At what share of Ta replaced by Nb does TaN (WC type) reach a volume per atom of 10.731 Å³, within 0.010 Å³? Calculations with AM05 in VASP 6.6.1 can answer that, as follows. Runs can be set up at 0, 33.3, 66.7 and 100 %, but not at any setting other than these.

Starting at 33.3 %, the calculation gives 10.662 Å³. Since the result is too low and a single run cannot tell the direction, I checked 0 % as well. The result there is 10.597 Å³. A linear estimate based on the last two runs suggests 69 %. The closest setting is 66.7 %, and the calculation there gives 10.726 Å³. This result is close enough to 10.731 Å³, and the search ends after three runs.

For reference, the table below lists every run from above in the order they were run.

```
share replaced (%)	volume per atom (Å³)
33.3	10.662
0	10.597
66.7	10.726
```